Crystals that contain nitrogen: selection by volume per atom

This section searches 11 crystals that contain nitrogen for a crystal with a volume per atom of 8.973 Å³, allowing a deviation of 0.400 Å³. Calculations with GFN1-xTB in tblite are carried out for one candidate after another.

Each candidate's mean atomic mass is known beforehand and appears in the following table.

| candidate | structure | mean atomic mass (u) |
|---|---|---|
| Ti2CN | Cm | 30.4 |
| B4As3N | Pmm2 | 35.3 |
| Ti3CN2 | I4/mmm | 30.6 |
| TiVCN | R3m | 31.2 |
| BN | wurtzite | 12.4 |
| Ti7C2N5 | C2/m | 30.7 |
| In6As5N | P31m | 89.8 |
| B5P3N2 | Imm2 | 17.5 |
| ZnIn6SnN8 | P3m1 | 61.6 |
| Al2Ga2As3N | C2 | 54.0 |
| HfSi4CN8 | Pm | 29.6 |

In earlier results for crystals that contain nitrogen, those with a higher mean atomic mass mostly had a larger volume per atom. The search relies on this trend when choosing candidates.

The search begins with In6As5N, and the calculation gives 25.523 Å³. The value exceeds the target. The next choice is Ti2CN, which has a lower mean atomic mass of 30.4 u, and the calculation gives 9.519 Å³. A straight line fitted to the previous two results reaches the target at a mean atomic mass of about 28.4 u. Of those not yet calculated, HfSi4CN8 (29.6 u) comes nearest and yields 11.030 Å³. The calculation for HfSi4CN8 does not follow the expected trend and takes the result further from the target. This indicates that more than the mean atomic mass is involved, and the search carries on. Since the result is above the target, a crystal with a lower mean atomic mass is chosen next. This is B5P3N2, whose mean atomic mass is 17.5 u, and its result is 9.325 Å³. That result is within the tolerance, so this is the crystal that was sought.